Finding the strain along [010] under uniaxial stress that gives Ge3SnSe2S2 (Pm) a chosen band gap

The question is at which strain along [010] under uniaxial stress the band gap of Ge3SnSe2S2 (Pm) reaches 0.711 eV, within 0.005 eV. Calculations with PBEsol in CP2K answer it. These calculations start from structures relaxed with rev-vdW-DF2. The available runs are limited to -2.4, -1.2, 0, +1.2 and +2.4 %.

At 0 %, the first run gives 0.678 eV.

This is too low. One run does not show which way to go. So a second run is made at -2.4 %. It gives 0.635 eV.

By a linear estimate from the last two runs, the target lies at about +1.8 %. The next run is at +2.4 %, the closest setting. It gives 0.729 eV.

A straight line through the last two runs reaches the target at about +1.5 %. The nearest setting available is +1.2 %. It gives 0.709 eV.

This is within the tolerance. The search ends here.